Using PBEsol in the unnamed code, the density of 11 crystals that contain ruthenium is calculated one candidate at a time until one lies within 0.400 g/cm³ of 12.600 g/cm³.

Each candidate's mean atomic mass is known beforehand and is given here.

```
candidate          structure  mean atomic mass (u)
RuB2                    Pmmn                 40.90
Ta3Ru                  Fm-3m                160.98
RuO2                  rutile                 44.36
Ba2ScRuO6              Fm-3m                 51.67
CoIr2Ru                   Cm                136.11
Al3RhRu2              P4/mmm                 64.33
AlCuRu2              Heusler                 73.17
CoNi2RuSi8              R-3m                 41.84
BaRuO3      cubic perovskite                 57.28
RuMo                   P-3m1                 98.51
Ba2CeRuO6              Fm-3m                 61.18
```

Earlier results for crystals that contain ruthenium show that those with a higher mean atomic mass mostly have a higher density. This trend guides the choice of candidates. The search begins with Ba2CeRuO6. Its density is 6.941 g/cm³. The value is too low, so we turn to CoIr2Ru, whose mean atomic mass is higher at 136.11 u. Its result is 17.337 g/cm³. Joining the last two results by a straight line gives about 101.97 u as the mean atomic mass for the target. RuMo, with 98.51 u, is nearest among those left and gives 11.333 g/cm³. For the target of 12.600 g/cm³, the computed values and the search rule place the required mean atomic mass between 98.51 u and 136.11 u. No remaining candidate has mean atomic mass in this range, so the search was stopped after three runs. The nearest value obtained was 11.333 g/cm³, for RuMo.